Goal: find a crystal among 8 films that contain silicon with a work function of 4.44 eV ± 0.03 eV. Each candidate gets its own PBEsol run in VASP.

We already have the mean nearest-neighbour distance for all candidates from earlier calculations:

| candidate | crystal structure | film | mean nearest-neighbour distance (Å) |
|---|---|---|---|
| Ir2SiO6(001) | – | 10 Å, Si at the surface | 1.79 |
| Si3GeC2(100) | I-4m2 | 6.5 Å | 1.94 |
| TiTaSi2Ge2(110) | F222 | 8.4 Å | 2.54 |
| PdPtSi(10-10) | P-62m | 22.2 Å | 2.42 |
| HfCoSi(110) | half-Heusler | 8.1 Å | 2.35 |
| PtSi(010) | Pnma | 10.8 Å | 2.38 |
| W3Si4Ge2(001) | C2/m | 13.5 Å | 2.56 |
| W2Si3Ge(010) | Amm2 | 9.1 Å | 2.53 |

For films that contain silicon, previous results show the work function is mostly smaller where the mean nearest-neighbour distance is larger. We use this to pick the next candidate. Starting with TiTaSi2Ge2(110), the calculated work function is 4.26 eV. The result is below the target, so the next candidate should have a smaller mean nearest-neighbour distance. W2Si3Ge(010) has 2.53 Å and comes out at 4.46 eV. So this crystal is the one, and no further candidates need checking.